### Finding the share of B replaced by Al that gives BP (zinc blende) a chosen Poisson's ratio

The goal is to find the share of B replaced by Al that gives BP (zinc blende) a Poisson's ratio of 0.14, within 0.01. Calculations with PBEsol in Quantum ESPRESSO 7.5 are used for this. We were limited to runs at 0, 33.3, 66.7 and 100 %.

The search begins at 66.7 %. Here the result is 0.25.

This value is too high. One run does not show which way to go. So a second run is made at 0 %. It gives 0.14.

This value is close enough to 0.14. No further runs are needed.